**Search among crystals of space group P-6 that contain nitrogen for a target bulk modulus**

This search covers 12 crystals of space group P-6 that contain nitrogen. It looks for a bulk modulus of 259 GPa, within 7 GPa. Each run is a PET-OMAD-S calculation in UPET for a single candidate.

Known values of the formation energy from earlier calculations are listed for all candidates.

\begin{tabular}{lr}
\hline
candidate & formation energy (eV/atom) \\
\hline
Ge3Sn3N8 & 0.0379 \\
Hf3Si3N8 & -1.2689 \\
ZrTaN2 & -1.5088 \\
V3B3N8 & -0.7155 \\
Sc3V3N8 & -1.1419 \\
Ta5NbN6 & -1.3216 \\
Ta2WN3 & -0.9689 \\
Zr3Si3N8 & -1.2103 \\
Hf3Ge3N8 & -0.8117 \\
V3Ga3N8 & -0.5894 \\
Hf3Sn3N8 & -0.6757 \\
Ta2NbN3 & -1.3117 \\
\hline
\end{tabular}

Guide for the search: earlier results for crystals of space group P-6 that contain nitrogen. In these, the bulk modulus is mostly lower where the formation energy is higher.

The search starts with Zr3Si3N8. The calculated bulk modulus is 116 GPa. The result falls short. The search moves to a lower formation energy. The candidate is ZrTaN2, at -1.5088 eV/atom. The result is 257 GPa. This is the crystal looked for. The search concludes.